Finding a crystal with a set effective electron mass among crystals that contain carbon

My aim is a crystal among 14 crystals that contain carbon with an effective electron mass of 0.897 mₑ, give or take 0.030 mₑ. I run PBE calculations in GPAW for one candidate after another. Before choosing, I collected the minimum direct gap of each candidate from earlier calculations, as shown in the following table.

\begin{tabular}{lr}
\hline
candidate & minimum direct gap (eV) \\
\hline
GeC7 (P-43m) & 2.4 \\
CaCO3 (R-3c) & 5.1 \\
TiSi5C6 (P31m) & 1.9 \\
Si2PbC3 (Imm2) & 0.8 \\
Zn6TeCN2 (Pmn2\_1) & 0.6 \\
HfSi7C8 (Pm) & 1.8 \\
NaLiC2 (C2) & 3.5 \\
Na2PtC2 (P-3m1) & 0.4 \\
Na2PdC2 (P-3m1) & 0.9 \\
TaGaC2 (R3m) & 1.6 \\
MgAl2C2 (P-3m1) & 3.0 \\
KYC4 (C2/m) & 2.6 \\
Si3CO8 (P3m1) & 5.0 \\
Li3AgB4C4 (P2/m) & 0.8 \\
\hline
\end{tabular}

To choose the next candidate, I relied on earlier results for crystals that contain carbon: in these, a larger minimum direct gap mostly comes with a larger effective electron mass. I started with KYC4. Its effective electron mass comes out as 0.778 mₑ. Since the result is too low, I moved to MgAl2C2, whose minimum direct gap is larger at 3.0 eV. The result is 0.359 mₑ. For MgAl2C2 the value moved the wrong way, contrary to what the rule of thumb suggests. So the minimum direct gap does not decide everything, and I carry on. Since the result is too low, I moved to CaCO3, whose minimum direct gap is larger at 5.1 eV. The result is 1.799 mₑ. Drawing a straight line through the two latest results suggests a minimum direct gap of roughly 3.8 eV. The closest remaining crystal is NaLiC2, at 3.5 eV, which yields 0.918 mₑ. This crystal meets the target of 0.897 mₑ, and I stopped the search here.